Among 13 crystals that contain germanium, one with a minimum direct gap of 0.62 eV, within 0.10 eV, is sought. Candidates are calculated one at a time with r2SCAN in GPAW.

The table lists the volume per atom of each candidate, as obtained in earlier calculations.

\begin{tabular}{lr}
\hline
candidate & volume per atom (Å³) \\
\hline
Ge2SnO6 (C2) & 14.643 \\
Si5Ge7 (Pm) & 21.678 \\
Si3Ge (P2/m) & 20.823 \\
SiGe11 (P3m1) & 22.625 \\
SiGeO4 (I-4) & 15.272 \\
SiGe2 (Cmcm) & 21.910 \\
Si3Ge (Fmm2) & 21.997 \\
SiGe3O8 (P2/m) & 8.962 \\
SiGe (Amm2) & 21.463 \\
SiGeSn2 (P-4m2) & 27.860 \\
ZnAg2GeS4 (I-42m) & 21.459 \\
GeSe2 (P3\_121) & 27.322 \\
Si5Ge (P-6m2) & 20.611 \\
\hline
\end{tabular}

Among crystals that contain germanium, those with a larger volume per atom have mostly had a smaller minimum direct gap in earlier results, and the choice of candidates follows this.

Starting with SiGe11 gives 0.48 eV. To bring the value up, Si3Ge (Fmm2) with a smaller volume per atom (21.997 Å³) is calculated next: 0.55 eV. This crystal meets the target 0.62 eV within the tolerance and ends the search after two runs.